### Point defects in crystals that contain rhenium: search by change in volume per atom

Among 9 point defects in crystals that contain rhenium, one with a change in volume per atom of 1.3 % (tolerance 0.2 %) is wanted. Candidates are calculated singly with PET-OMAD-S in UPET 0.3.1. Known values of distance to the site's neighbours from earlier calculations are collected here for all candidates.

| candidate | crystal structure | defect | mean distance to neighbours (Å) |
|---|---|---|---|
| ReB2 | P6_3/mmc | S-doped, cell of 24 atoms | 2.020 |
| Li2IrReO6 | R3 | Nb-doped, cell of 40 atoms | 1.967 |
| Re | hcp | Mo-doped, cell of 36 atoms | 2.758 |
| Re2C | P6_3/mmc | P-doped, cell of 24 atoms | 2.268 |
| Re3MoTe4S4 | R3m | As-doped, cell of 24 atoms | 2.622 |
| AlRe3 | Cmcm | Ga-doped, cell of 24 atoms | 2.679 |
| NbReSi | P-62m | 16.7% Ge | 2.488 |
| ReW2O9 | Cmmm | Nb-doped, cell of 24 atoms | 1.973 |
| ReMoTe2S2 | Imm2 | Se-doped, cell of 24 atoms | 2.674 |

The choice of candidate follows a trend seen in earlier results for point defects in crystals that contain rhenium: a larger distance to the site's neighbours mostly comes with a smaller change in volume per atom.

The first candidate is P-doped Re2C, with a change in volume per atom of 2.9 %. That is too high, so a crystal with a larger distance to the site's neighbours comes next: As-doped Re3MoTe4S4, with a distance to the site's neighbours of 2.622 Å. It gives −1.1 %. A straight line through the two latest results suggests a distance to the site's neighbours of about 2.410 Å. The next run is for NbReSi with 16.7% Ge, at 2.488 Å, and gives 1.2 %. This crystal meets the target of 1.3 % within tolerance, so the search stops.